In this example, the biaxial strain in the (10-10) plane is sought at which the mean nearest-neighbour distance of MgCdSeS (P3m1) reaches 2.521 Å, within 0.001 Å. The question is answered by calculations with AM05 in SIESTA. The choice of settings is limited, since a run can be set up only at -2.4, -1.6, -0.8 and 0 %.

To begin with, a calculation is made at 0 %. It gives 2.542 Å. The result obtained so far is too high. This can be corrected by using the fact that stretching a crystal usually moves its atoms apart. On that basis −0.8 % is chosen, giving 2.535 Å. A linear estimate from the last two runs puts the target at about −2.40 %. Since the nearest setting that can be used is −2.4 %, the next run is made there. It gives 2.521 Å. The required accuracy has been reached, and the search is finished with three runs.